Which of 8 crystals of space group P4_2/nmc has a volume per atom of 23.853 Å³, within 0.300 Å³? We calculated the volume per atom with SevenNet-0 in SevenNet 0.13.0, one candidate at a time. The known values of the mean atomic mass for the candidates are given in the following table.

| candidate | mean atomic mass (u) |
|---|---|
| HfO2 | 70.2 |
| Ca4OF6 | 26.4 |
| TiO2 | 26.6 |
| Zn3P2 | 51.6 |
| SnO2 | 50.2 |
| Mg4OF6 | 20.7 |
| ZrSe2 | 83.1 |
| ZrO2 | 41.1 |

The choice of candidates was guided by earlier results for crystals of space group P4_2/nmc, in which a higher mean atomic mass mostly goes with a larger volume per atom. For HfO2, the first candidate, the calculation yields 11.279 Å³. Since the result is too low, ZrSe2, whose mean atomic mass is higher at 83.1 u, was calculated next, giving 23.871 Å³. With the tolerance met, this crystal is identified as the one sought.